### Search over biaxial strain in the (0001) plane for the mean nearest-neighbour distance of MgZnO2 (P3m1)

At which biaxial strain in the (0001) plane does MgZnO2 (P3m1) have a mean nearest-neighbour distance of 1.977 Å? Tolerance 0.001 Å. Runs use PBE+D3 in Quantum ESPRESSO. We can compute at -1, 0, +1 and +2 % and at no other settings.

At +1 % the value is 1.993 Å. 0 % is next, because stretching a crystal usually moves its atoms apart and the value so far is too high. It gives 1.985 Å. From a straight line through the last two results: about -1.0 %. Nearest setting, -1 %, gives 1.977 Å. Close enough to 1.977 Å. Search done after three runs.